Cs2AgBiBr6 (Fm-3m): the biaxial strain in the plane normal to [001] needed for a target band gap

This search finds the biaxial strain in the plane normal to [001] that gives Cs2AgBiBr6 (Fm-3m) a band gap of 0.87 eV, within 0.01 eV. Each run is a PBEsol calculation in the unnamed code. Only the settings -3, -2.25, -1.5, -0.75 and 0 % can be computed.

The search starts at 0 %, which gives 1.10 eV. The opening run, at an extreme setting, gave too high a value. That leaves settings on a single side. Next is -1.5 %, with a result of 0.99 eV. A straight line through the last two runs reaches the target at about -3.14 %. The nearest available setting, -3 %, gives 0.88 eV. The value falls within the tolerance, and no further runs are needed.